**A target minimum direct gap among crystals of three elements**

Which of 10 crystals of three elements has a minimum direct gap of 5.8 eV, within 0.2 eV, is determined by calculating the minimum direct gap for one candidate at a time with LDA in Quantum ESPRESSO 7.5. The geometries used here were obtained from an earlier relaxation with r2SCAN. Values of mean atomic mass, already known, are tabulated for the candidates below.

```json
[
  {"candidate": "TaNbO5", "structure": "I4mm", "mean atomic mass (u)": 51},
  {"candidate": "AuSi2N3", "structure": "Cmc2_1", "mean atomic mass (u)": 49},
  {"candidate": "Sr2PbO4", "structure": "I4/mmm", "mean atomic mass (u)": 64},
  {"candidate": "Mg3Se2S", "structure": "P3m1", "mean atomic mass (u)": 44},
  {"candidate": "Al2SiO5", "structure": "C2/c", "mean atomic mass (u)": 20},
  {"candidate": "AgNO3", "structure": "R-3c", "mean atomic mass (u)": 34},
  {"candidate": "Zr3Ni3Sb4", "structure": "I-43d", "mean atomic mass (u)": 94},
  {"candidate": "Tl3AsSe3", "structure": "R3m", "mean atomic mass (u)": 132},
  {"candidate": "Al3Ga2As5", "structure": "R3m", "mean atomic mass (u)": 60},
  {"candidate": "Al2SiO5", "structure": "Pnma", "mean atomic mass (u)": 20}
]
```

Among crystals of three elements, a higher mean atomic mass has mostly gone with a smaller minimum direct gap in earlier results. The choice of candidate is guided by this.

The minimum direct gap of Zr3Ni3Sb4, taken first, comes out as 0.7 eV. As the last value lies below the target, Al2SiO5 (C2/c), with a lower mean atomic mass of 20 u, follows. It yields 5.9 eV. This is the crystal that was looked for. The search is concluded after two runs.